Task: find which of 11 crystals of space group R3c has a minimum direct gap of 2.19 eV, within 0.20 eV. Minimum direct gap calculated one candidate at a time with PBE in Quantum ESPRESSO. Formation energy for each candidate, from earlier calculations:

\begin{tabular}{lr}
\hline
candidate & formation energy (eV/atom) \\
\hline
ScGaO3 & -2.6282 \\
CrFeO3 & -1.6340 \\
TiRuO3 & -1.9790 \\
YScO3 & -3.5355 \\
ScInO3 & -2.4780 \\
AlInO3 & -2.1845 \\
ScBiO3 & -2.3525 \\
AlGaO3 & -2.3715 \\
ScAlO3 & -3.2121 \\
ZrMnO3 & -2.5713 \\
LiVS3 & -0.7799 \\
\hline
\end{tabular}

Among crystals of space group R3c, those with a higher formation energy have mostly had a smaller minimum direct gap in earlier results, so the search uses formation energy as a guide.

Start with ScAlO3: 4.81 eV. Too high, so the search moves to a higher formation energy. AlInO3, with -2.1845 eV/atom, gives 2.31 eV. That meets the target of 2.19 eV, so this crystal is the one looked for. Stopped after two runs.